You want to know which of 11 crystals that contain indium comes to a band gap of 0.91 eV, give or take 0.06 eV. I work through them one at a time with RPBE in GPAW.

From earlier calculations, the candidates have the following values of formation energy.

```
candidate  structure  formation energy (eV/atom)
AlIn3O6           R3                      -1.679
Al2InSbP2      I-4m2                      -0.320
Al5InP6         P3m1                      -0.553
YInN2           P3m1                      -0.568
InP          WC type                       0.180
GaInN2          R-3m                       0.363
InAuPd3Sn       P3m1                      -0.411
In2O3           R-3c                      -1.380
Al3InO6           R3                      -2.351
Ga2InSbP2       P3m1                      -0.251
InP        rock salt                       0.023
```

The choice follows a trend from earlier results for crystals that contain indium: a higher formation energy mostly comes with a smaller band gap.

First comes AlIn3O6. Its band gap is 1.55 eV. That is too high, so I take a crystal with a higher formation energy next: In2O3, whose formation energy is -1.380 eV/atom. It gives 0.94 eV. This meets the target 0.91 eV within the tolerance, and the search ends with this crystal.